**The ionisation energy of films with (11-20) faces and the search for a specified value**

Which of 13 films with (11-20) faces has an ionisation energy of 5.15 eV, to within 0.05 eV? To answer this, candidates are calculated one after another with PBEsol in VASP 6.6.1.

The band gap of each candidate is known from earlier calculations and is listed below.

| candidate | crystal structure | film | band gap (eV) |
|---|---|---|---|
| InAlSb2(11-20) | P3m1 | 6.7 Å | 0.5 |
| MnCdTe2(11-20) | P3m1 | 6.8 Å | 0.4 |
| AlB2N3(11-20) | P3m1 | 6.9 Å | 1.9 |
| AlGaIn2Sb4(11-20) | P3m1 | 4.5 Å | 1.4 |
| LiAg2BrCl2(11-20) | P3m1 | 5.8 Å | 2.1 |
| Mg2Cd2HgS5(11-20) | R3m | 4.1 Å | 2.2 |
| Cd5TeSeS3(11-20) | R3m | 4.2 Å | 2.0 |
| AlInCu2O4(11-20) | R-3m | 4.6 Å | 0.4 |
| KNaF2(11-20) | R-3m | 8.7 Å | 4.8 |
| Ga2AsP(11-20) | P3m1 | 7.8 Å | 1.5 |
| SnPb4Te3S2(11-20) | R-3m | 8.8 Å | 0.9 |
| MgBeSe2(11-20) | P3m1 | 5.8 Å | 2.7 |
| CdSiCS(11-20) | P3m1 | 10.0 Å | 0.8 |

Earlier results for films with (11-20) faces show that those with a larger band gap mostly have a higher ionisation energy. This guides the choice of candidates.

For MnCdTe2(11-20), the first candidate, the ionisation energy comes out as 4.85 eV.

This is too low, so a crystal with a larger band gap is taken next. The choice is SnPb4Te3S2(11-20), with a band gap of 0.9 eV, and it gives 4.66 eV.

The result for SnPb4Te3S2(11-20) moved away from the target, contrary to the rule of thumb. The band gap is evidently not the only factor, and the search continues. As the result falls short of the target, the next candidate should have a larger band gap. Cd5TeSeS3(11-20), at 2.0 eV, is chosen and yields 5.77 eV.

Drawing a straight line through the two most recent results, one expects the target at a band gap of roughly 1.4 eV. Among those left, AlGaIn2Sb4(11-20) (1.4 eV) is nearest, and its result is 5.14 eV.

Accordingly, this is the crystal sought, and the search is concluded.